The work function across films with (100) faces and the search for a target value

Among 16 films with (100) faces, which one reaches a work function of 4.392 eV, within 0.080 eV? We calculate the work function with PBEsol in GPAW, candidate by candidate. Previous calculations already give one property for each candidate. That property is the mean nearest-neighbour distance. The table shows it.

| candidate | crystal structure | film | mean nearest-neighbour distance (Å) |
|---|---|---|---|
| NiAg2Sn(100) | P4/nmm | 8.3 Å | 2.6314 |
| Ta2AsP(100) | Imm2 | 8.4 Å | 2.4857 |
| AlGa(100) | C2/m | 18.9 Å | 2.8316 |
| ScInN2(100) | C2/m | 14.5 Å | 2.1999 |
| Ga4In(100) | P4/nbm | 8.6 Å | 2.6913 |
| KGa2In2(100) | I4/mmm | 4.6 Å | 2.8132 |
| WMoSi2Ge2(100) | – | 8 Å, Ge at the surface | 2.6035 |
| Ni2Cu(100) | I4/mmm | 4.9 Å | 2.3750 |
| Al6In(100) | C2/m | 4.7 Å | 2.7740 |
| YCuAs2(100) | P4/nmm | 3.9 Å | 2.5427 |
| TiGa3(100) | I4/mmm | 7.5 Å | 2.6732 |
| FeCo4(100) | C2/m | 3.6 Å | 2.3634 |
| Ba5Mg3Ag2Ge5(100) | – | 12 Å, Ag at the surface | 2.9036 |
| NbWSi4(100) | Cmmm | 9.1 Å | 2.5810 |
| RbMnSb(100) | P4/nmm | 6.9 Å | 2.8683 |
| HfSi(100) | Pnma | 10.2 Å | 2.5435 |

For films with (100) faces, mean nearest-neighbour distance and work function tend to move in opposite directions. A larger mean nearest-neighbour distance mostly means a smaller work function. This trend steers the search.

We start with Ba5Mg3Ag2Ge5(100). The result is 2.897 eV. The result is too low. YCuAs2(100) has a smaller mean nearest-neighbour distance, namely 2.5427 Å. It comes out at 4.377 eV. This is the crystal we were looking for. Its result matches the target, 4.392 eV.